**Dependence of the density of BAs (zinc blende) on the pressure**

At what pressure does the density of BAs (zinc blende) come to 5.206 g/cm³, within 0.020 g/cm³? To find out, calculations were run with PBE in VASP 6.6.1. Calculations are available only at the settings 0, 3, 6, 9 and 12 GPa.

The search begins at 0 GPa, where the result is 5.097 g/cm³. At this stage the value was too low. It is known that pressure raises the density. The search therefore turned to 3 GPa, and the result was 5.209 g/cm³.

That result is within the tolerance, and the search is complete after two runs. Exactly 5.206 g/cm³ would correspond, by interpolation between the runs, to about 2.92 GPa.